The question is which of 10 crystals that contain tungsten has a mean nearest-neighbour distance of 2.75 Å, within 0.03 Å. I calculated the mean nearest-neighbour distance one candidate at a time with PET-OMat-S in UPET. For each candidate I already had the mean atomic mass, shown in this table.

```
candidate  structure  mean atomic mass (u)
Nb2WMo2       I4/mmm                 112.3
W3MoSi7Ge       Imm2                  76.4
TiW4            Fmmm                 156.6
K2WO4         spinel                  46.6
V3Ga2WC2        P3m1                  62.5
TiTaCo9W        P3m1                  78.6
KSrLaWO6       F-43m                  54.5
Ba2CaWO6       Fm-3m                  59.5
HfW5N6          C2/m                  98.5
FeWSn2          P2_1                 119.3
```

I chose the next candidate using a trend from earlier results: for crystals that contain tungsten, a higher mean atomic mass mostly means a larger mean nearest-neighbour distance.

I began with Ba2CaWO6. Its mean nearest-neighbour distance comes out at 2.20 Å. That is too low. The next candidate has a higher mean atomic mass. It is FeWSn2, at 119.3 u, and it gives 2.68 Å. The value is too low, so TiW4 is tried next for its higher mean atomic mass of 156.6 u. It gives 2.75 Å. So this is the crystal I was looking for.